For TaWMo2Si8 (Cmm2), the aim is a lattice parameter c of 9.0445 Å, within 0.0040 Å. The question is what pressure gets there, and PBE+rVV10L calculations in VASP 6.6.1 answer it. The calculations can only be run at a fixed set of settings: 0, 1.5, 3 and 6 GPa.

A first calculation is made at 0 GPa. It returns 9.1321 Å. The result so far is too high, and physics points the way: pressure usually shortens the lattice parameters. Moving accordingly to 1.5 GPa gives 9.1089 Å. The last two points, joined by a straight line, suggest about 5.7 GPa. Taking the nearest setting, 6 GPa, the result is 9.0432 Å. Close enough: the search is complete.